We search 11 crystals that contain tin for a bulk modulus of 15 GPa, within 2 GPa, calculating one candidate at a time with PET-OMAD-S in UPET.

The table below collects the mean nearest-neighbour distance of each candidate, as earlier calculations give it.

```
candidate	structure	mean nearest-neighbour distance (Å)
Si5Sn2	R3m	2.4307
Si9Ge2Sn	Cm	2.3730
TiW2SnS8	C2/m	2.4149
Hf3Sn3N8	R-3m	2.1144
CsSnI3	cubic perovskite	3.3132
CdCu2SnTe4	Aem2	2.6039
Si2Ge3Sn3	Pmm2	2.5335
Si4Ge5Sn	R3m	2.4150
SrGaSnH	P3m1	2.1766
Cd2SnS3	I4/mmm	2.6904
Si2Sn3Pb3	P3m1	2.7461
```

For crystals that contain tin, earlier results tell us something useful: when the mean nearest-neighbour distance is larger, the bulk modulus is mostly lower. So we let the mean nearest-neighbour distance steer the search.

We begin with Si2Sn3Pb3 and get 40 GPa. Too high. We move to a larger mean nearest-neighbour distance and take CsSnI3, whose mean nearest-neighbour distance is 3.3132 Å. It gives 14 GPa. This crystal fits 15 GPa, and the search ends here after two runs.